We are looking among 14 crystals of space group Pm for one with a bulk modulus of 65.22 GPa, to within 1.00 GPa. Each candidate is calculated separately with rVV10 in the unnamed code. The table below lists the formation energy of each candidate, taken from earlier calculations.

```
candidate	formation energy (eV/atom)
As3PTe6	0.04
GePb3Se4	-0.31
WMoO6	-2.18
Ga2TeSe	-0.43
BiSbAs2O8	-1.37
BiSb3Se4S2	-0.34
Ge4TeSe2S	-0.24
Ga4TeSe3	-0.49
BiSb3Te6	-0.15
Al4Si4TeS3	-0.57
TaNbMo2S8	-1.06
Ag2C2SN2O	-0.04
ZrTiP2Cl2	-1.15
Ge3PbSe4	-0.26
```

Earlier results tell us that for crystals of space group Pm, the bulk modulus is mostly lower when the formation energy is higher. That guides the choice here. For Ga2TeSe, the first candidate, the bulk modulus is 27.93 GPa. Too low. The next candidate is WMoO6, with a lower formation energy of −2.18 eV/atom, and it gives 65.00 GPa. That is within the tolerance, so this is the crystal we were looking for.